**Selecting a crystal by its band gap from among crystals that contain cadmium**

Calculations with LDA in CP2K 2026.2 are used to identify which of 11 crystals that contain cadmium has a band gap of 0.479 eV, to within 0.080 eV. They are done one candidate at a time. The calculations use structures that had previously been relaxed with HSE06. The following table gives the known mean atomic mass of every candidate.

| candidate | structure | mean atomic mass (u) |
|---|---|---|
| Mg2CdSeS2 | Cmc2_1 | 50.7 |
| Zn2Cd3Te3S2 | R3m | 91.5 |
| CdCN2 | R-3m | 38.1 |
| CdHgC2N4 | P-3m1 | 49.1 |
| Cd5S4O | I-4m2 | 70.6 |
| Cd3Hg2SeS4 | I-4m2 | 94.6 |
| Mg2ZnCdO4 | P3m1 | 36.3 |
| Cd2SiSnP4 | I-4 | 61.9 |
| CdSiP2 | I-42d | 50.6 |
| CdAg2GeSe2S2 | Fmm2 | 77.9 |
| Zn4CdTeSe4 | Imm2 | 81.7 |

For crystals that contain cadmium, earlier results indicate that a higher mean atomic mass mostly goes with a smaller band gap, and the choice of candidates is guided by this.

1. The search opens with Cd3Hg2SeS4. Its band gap is 0.000 eV.
2. The result falls short of the target. The next candidate therefore has a lower mean atomic mass: Zn4CdTeSe4 (81.7 u), which gives 0.414 eV.

With this value the target of 0.479 eV is met within the tolerance, and this crystal is taken as the one sought.